The question is this. At which strain along [0001] under uniaxial stress does the volume per atom of VMoN2 (P-3m1) reach 9.414 Å³, within 0.007 Å³? We answer it with calculations using r2SCAN in VASP. The choice is restricted. Runs are possible at 0, +1, +2 and +3 %, and not at values in between.

Our first run is at +3 %. It yields 9.464 Å³. Here the result is too high. Since stretching a crystal usually gives it more volume, we can tell where to look rather than guess. The next run uses +2 %, and it yields 9.412 Å³. The result lies within the tolerance, so no further runs are needed.